The question here is which biaxial strain in the (001) plane brings the in-plane stress of FeNi2Pt (Pmmm) to -4.8 GPa, with a tolerance of 0.9 GPa. The runs were done with LDA in VASP. We can run the calculations at -2.4, -1.2, +1.2 and +2.4 %, and at no other settings.

At -2.4 %, the first result is -9.5 GPa. So far the result is too low, and more stretching needs more tensile stress. That points to +1.2 % as the next setting. It gives 4.5 GPa.

A straight line through the two latest results hits the target at about -1.2 %. The closest setting is -1.2 %, with a result of -4.7 GPa. That is within the tolerance, which ends the search after three runs.